Finding the biaxial strain in the (100) plane that gives Pb3O4 (Pbam) a chosen minimum direct gap

At which biaxial strain in the (100) plane does the minimum direct gap of Pb3O4 (Pbam) reach 2.86 eV, within 0.01 eV? Calculations with M06-SX in VASP 6.6.1 answer the question. All structures used here had previously been relaxed with r2SCAN. Calculations are available only at -1.5, -0.75, 0, +0.75 and +1.5 %.

The search begins at 0 %, which gives 2.78 eV. The value is too low, and a single run does not tell which direction to take, so a second run follows at +1.5 %, giving 2.88 eV. Since the target falls between the values at 0 % and +1.5 %, a run is made at +0.75 %, which lies in between. It gives 2.86 eV. The target is reached within the tolerance, and the search finishes here.